Band gap of AlN (P6_3/mmc) as a function of strain along [0001] under uniaxial stress

The target is a band gap of 4.99 eV for AlN (P6_3/mmc), with a tolerance of 0.02 eV. The setting varied is strain along [0001] under uniaxial stress, and each point is calculated with B3LYP in VASP 6.6.1. Before these calculations, the structures were relaxed with PBE. No settings other than -2.4, -1.2, 0, +1.2 and +2.4 % can be run.

We start at −1.2 % and obtain 5.27 eV.

The result is above the target. A run at +1.2 % shows which way to move, giving 5.08 eV.

A linear estimate from the last two points gives about +2.3 %. The closest setting available, +2.4 %, gives 4.98 eV.

The tolerance is met, and the search concludes.

The table gives every run in the order of execution.

| strain (%) | band gap (eV) |
|---|---|
| −1.2 | 5.27 |
| 1.2 | 5.08 |
| 2.4 | 4.98 |